The aim is to find the strain along [001] under uniaxial stress at which GeSn2N4 (P2_1/m) has a transverse strain of -0.65 %, to within 0.07 %. Runs are made with PBEsol in VASP 6.6.1. Only the following settings can be run: -2, -1, +1 and +2 %.

The first run, at -1 %, gives 0.34 %.
Current value: too high. Because a crystal that is stretched in one direction usually shrinks across it, the search moves toward +2 %. Result: -0.69 %.
With this, the target -0.65 % is met within the tolerance. The search is complete.
Exactly -0.65 % would correspond to about +1.88 %, interpolated between the runs.